## Which of the crystals of space group P4/mmm has the wanted effective electron mass

The question was which of 10 crystals of space group P4/mmm had an effective electron mass of 0.333 mₑ, within 0.009 mₑ. We calculated the effective electron mass one candidate at a time, with PW91 in FLEUR. Before these calculations, the structures were relaxed with PBEsol. Earlier calculations gave the band gap of each candidate. The table lists them.

```
candidate   band gap (eV)
Ca2ZrHfO6           3.498
K2BrCl              4.848
Ba2TiPbO6           0.785
BaNa4S2Cl2          2.395
BaSrHf2O6           3.758
YAlN2               0.526
Sr2ZrSnO6           2.800
BaNa4S2Br2          2.236
Li5AgSO2            2.561
ZrSnPb2O6           2.422
```

The choice followed earlier results for crystals of space group P4/mmm. In these, the effective electron mass was mostly larger where the band gap was larger.

First came Ba2TiPbO6. Its effective electron mass was 0.290 mₑ.

That was too low. So a crystal with a larger band gap came next: BaNa4S2Br2, with 2.236 eV. It gave 0.341 mₑ.

This was the one. It met the target of 0.333 mₑ, and the search ended after two runs.